We search 11 crystals of four elements for a density of 4.3 g/cm³, with a tolerance of 0.1 g/cm³. Candidates are calculated one by one using r2SCAN+D4 in the unnamed plane-wave code. The following table gives the known mean atomic mass for each candidate.

| candidate | structure | mean atomic mass (u) |
|---|---|---|
| RbLiBrF | R3m | 48 |
| ZnCd5Te4Se2 | P3m1 | 108 |
| GaIn2As2P | Cm | 80 |
| MgHg3S2O2 | P3m1 | 90 |
| AlGa3As2P2 | P-1 | 56 |
| Zn2AlAgO4 | I-42m | 41 |
| AlGa3As2P2 | R3m | 56 |
| In6AsPN4 | P3m1 | 71 |
| Ga2Au2Se3S | P3m1 | 100 |
| H4CSN2 | Pnma | 10 |
| MgZnCd2Te4 | Pm | 103 |

Earlier results for crystals of four elements show that those with a higher mean atomic mass mostly have a higher density. This guides the choice of the next candidate. The first candidate is H4CSN2. Its density comes out as 1.5 g/cm³. Since the value is below the target, the next choice is AlGa3As2P2 (P-1), whose mean atomic mass is higher at 56 u. The result is 4.3 g/cm³. The result matches the target of 4.3 g/cm³, so this is the crystal sought. The search ends after two runs.